At which biaxial strain in the (11-20) plane does the volume per atom of CdS (NiAs type) come to 21.50 Å³, to within 0.03 Å³? Calculations with PBE in ABINIT are used to find out. Settings other than 0, +1, +2 and +3 % cannot be run.

At 0 %, the calculated value is 21.08 Å³. Given that the present value is too low and that stretching a crystal usually gives it more volume, the appropriate next setting is +1 %. It gives 21.27 Å³. The linear estimate is +2.2 %. The next run is therefore at +2 %, and it gives 21.48 Å³. The result is within the tolerance, so no further runs are needed. Total: three runs.